# How I found the pressure for a chosen minimum direct gap in ZnSnAs2 (I-42d)

Here the goal is a minimum direct gap of 1.07 eV for ZnSnAs2 (I-42d), to within 0.02 eV, by adjusting the pressure. I did the calculations with r2SCANh in VASP 6.6.1. I took the crystal structures from an earlier relaxation with PBE and did not relax them again. My runs are limited to 0, 1.5, 3 and 6 GPa, with nothing in between.

I started at 0 GPa and got 0.58 eV.

A run at one limit of the range gave a value that is too low. The search can only move inward from there. Next comes 3 GPa, with a result of 0.84 eV.

A straight line through the last two runs reaches the target at about 5.7 GPa. The nearest setting I can use is 6 GPa, which gives 1.06 eV.

That is within the tolerance, so I stopped there.